We look for a crystal with an ionisation energy of 4.26 eV, within 0.10 eV, among 11 films that contain rubidium. Each candidate is calculated separately with HSE06@PBE, using GPAW 26.7.0. Structural relaxation was carried out in advance with PBEsol, and the values were calculated for those structures.

Previous calculations supply the band gap of all candidates, as shown in the table below.

```json
[
  {"candidate": "Rb3I2Br(110)", "crystal structure": "P4/mmm", "film": "9.1 Å", "band gap (eV)": 4.2},
  {"candidate": "Rb2CaH4(001)", "crystal structure": "I4/mmm", "film": "14.6 Å", "band gap (eV)": 4.2},
  {"candidate": "RbF(001)", "crystal structure": "rock salt", "film": "11.2 Å", "band gap (eV)": 6.8},
  {"candidate": "RbNaLi2O2(100)", "crystal structure": "Pmn2_1", "film": "3.4 Å", "band gap (eV)": 2.8},
  {"candidate": "CsRbCl2(110)", "crystal structure": "P4/mmm", "film": "13.5 Å", "band gap (eV)": 5.8},
  {"candidate": "RbH(001)", "crystal structure": "rock salt", "film": "11.9 Å", "band gap (eV)": 3.5},
  {"candidate": "RbK5Cl6(010)", "crystal structure": "C2/m", "film": "6.7 Å", "band gap (eV)": 5.4},
  {"candidate": "RbInBr4(010)", "crystal structure": "P2_1/c", "film": "3.6 Å", "band gap (eV)": 3.6},
  {"candidate": "Rb4PdPtC4(010)", "crystal structure": "C2/m", "film": "8.0 Å", "band gap (eV)": 1.6},
  {"candidate": "RbCl(001)", "crystal structure": "rock salt", "film": "16.3 Å", "band gap (eV)": 6.1},
  {"candidate": "Rb2Se3(110)", "crystal structure": "Cmc2_1", "film": "18.7 Å", "band gap (eV)": 1.6}
]
```

Among films that contain rubidium, a larger band gap has mostly gone together with a higher ionisation energy in earlier results, and the search uses this as a guide.

Starting with RbNaLi2O2(100), we obtain 4.07 eV. Since the last result is too low, RbH(001) is chosen next for its larger band gap of 3.5 eV. The calculation gives 4.20 eV. This is the crystal the search was looking for, so no further candidates need to be checked.